## Finding the share of Ti replaced by Zr that gives TiN (rock salt) a chosen lattice parameter a

Using VASP 6.6.1 with PBEsol, runs at several values of the share of Ti replaced by Zr are made until the lattice parameter a of TiN (rock salt) is within 0.02 Å of 4.42 Å. Runs are available only at the following settings: 0, 25, 50, 75 and 100 %.

A first run at 100 % yields 4.55 Å.

A first run at the edge of the range gave too high a value. There is nothing further out to try, so the search moves inward to 50 %, which yields 4.41 Å.

This result is close enough to the target of 4.42 Å, and the search stops after two runs.